Here we search among 10 crystals that contain nickel for a volume per atom of 15.2 Å³. A result within 0.3 Å³ counts as a match. We calculate the candidates one after another with PBE in VASP 6.6.1. We already know the mean atomic mass of every candidate. It is shown in the table below.

| candidate | structure | mean atomic mass (u) |
|---|---|---|
| Ni3Cu3Sn2 | Amm2 | 75.5 |
| V2NiB | I-4 | 42.8 |
| Ho3Ni2P6 | I4/mmm | 72.5 |
| Mn5Al5Ni3 | R3m | 45.1 |
| NbAlNi | Amm2 | 59.5 |
| Zr6Al16Ni6Ir | Fm-3m | 52.5 |
| K4NiAu6Pb2 | R-3m | 139.3 |
| Hf2Ni12P7 | P-6 | 60.9 |
| NiAs2 | fluorite | 69.5 |
| Co2NiRuSi8 | R3m | 41.9 |

Let us use what is already known about crystals that contain nickel. For these crystals, earlier results show that a higher mean atomic mass mostly comes with a larger volume per atom, and this helps us decide which candidate to try.

We start with Mn5Al5Ni3, whose volume per atom comes out as 13.0 Å³. Too low, so next comes Zr6Al16Ni6Ir with a higher mean atomic mass of 52.5 u, giving 15.3 Å³. This falls within the tolerance, so the search is complete after two runs, and this crystal is our answer.